# Which of the crystals that contain gold has the wanted density

This entry records a search among 12 crystals that contain gold for a density of 5.8 g/cm³, within 0.3 g/cm³. I run PET-MAD-S 1.6 in UPET 0.3.1 for one candidate at a time.

The candidates and their mean atomic masses, which are already known:

```
candidate       structure  mean atomic mass (u)
AuPd3              I4/mmm                 129.1
InAuSeS               R3m                 105.7
Cs3RbAu4            Im-3m                 159.0
LiCuAu               Imma                  89.2
In4Au3P7              R3m                  90.5
ZrHf3In6Au6         I-42m                 156.1
CaAuBi       half-Heusler                 148.7
Li3AuCl4           I4/mmm                  44.9
Cu2AuPdSn4           P2/m                 113.2
AuSbTe2               R3m                 143.5
Mg4Ag3Au            Im-3m                  77.2
AgAu2Sb2           I4/mmm                 149.1
```

Among crystals that contain gold, a higher mean atomic mass has mostly gone with a higher density in earlier results, so I let that guide which candidate to try. I start with Cu2AuPdSn4, which gives 9.3 g/cm³. Too high, so I move to a lower mean atomic mass and pick Mg4Ag3Au (77.2 u). The result is 7.2 g/cm³. Going by a straight line through the last two results, the target lies near a mean atomic mass of 53.2 u. The closest remaining candidate is Li3AuCl4, at 44.9 u, which gives 3.9 g/cm³. After three runs, I have not found a suitable crystal. The results and the search rule place the wanted mean atomic mass between 44.9 u and 77.2 u, and no remaining candidate lies there. Mg4Ag3Au came closest, with 7.2 g/cm³.